**Setting pressure to reach a chosen lattice parameter c in ZnTe (wurtzite)**

This brief records a search for the pressure that brings the lattice parameter c of ZnTe (wurtzite) to 6.9199 Å, to within 0.0090 Å, using bond-order as implemented in LAMMPS. The runs were restricted to 0, 1.5, 3 and 6 GPa, and no other settings can be evaluated.

Starting at 6 GPa, the value obtained is 6.7977 Å.

At this stage the result is too low. It is known that pressure usually shortens the lattice parameters. The search therefore moves to 1.5 GPa, where the value is 6.9189 Å. The value is sufficiently close to the target of 6.9199 Å, and the search is complete after two runs.